# Strain along [111] under uniaxial stress and the uniaxial stress of SiGe (zinc blende): locating a target value

Find the strain along [111] under uniaxial stress for which the uniaxial stress of SiGe (zinc blende) equals 1.538 GPa, within 0.300 GPa. The calculations use PBEsol and run in VASP 6.6.1. Only the following settings can be computed: -2, -1, +1 and +2 %.

At +2 %, the first calculation gives 3.198 GPa.

The value so far is too high. We know that more stretching needs more tensile stress. So the next setting is -1 %, on the side this points to. It gives -1.649 GPa.

A linear estimate from the last two runs gives about +1.0 %. The nearest available setting is +1 %. There we get 1.614 GPa.

The target of 1.538 GPa is reached within the tolerance. The search ends after three runs.

We now collect the runs in one table. They appear in the order in which they were made.

```
strain (%)  uniaxial stress (GPa)
2                           3.198
-1                         -1.649
1                           1.614
```